To find the biaxial strain in the (001) plane that brings the Fermi velocity of GeSb (rock salt) to 13.944 ×10⁵ m/s (within 0.050 ×10⁵ m/s), a series of r2SCAN calculations was run in VASP 6.6.1. Runs are available only at 0, +1, +2 and +3 %.

The first run, at 0 %, gives 14.958 ×10⁵ m/s. Run one was made at the end of the range and returned too high a value. That leaves settings on one side only. +2 % comes next and gives 14.354 ×10⁵ m/s. Drawing a straight line through the last two results puts the target near +3.4 %. At +3 %, the nearest setting available, the result is 13.950 ×10⁵ m/s. This lies within tolerance of the target of 13.944 ×10⁵ m/s, and the search ends after three runs.